A target minimum direct gap of 1.224 eV, with a tolerance of 0.010 eV, is set for MgSnO2 (P4mm). The required pressure is located by calculations with PBEsol+D3 in SIESTA. Calculations can be carried out at 0, 2, 4 and 6 GPa and at no other settings.

The search is started at 0 GPa, where 1.523 eV is obtained. The first run was made at one end of the available settings, and its value was too high. Only settings on one side remain, so 4 GPa was run next. It gave 1.311 eV.

A straight-line estimate through the last two points gives about 5.6 GPa. The nearest available setting is 6 GPa, and it yields 1.230 eV. With this, 1.224 eV is reached within the tolerance, and no further setting is tried.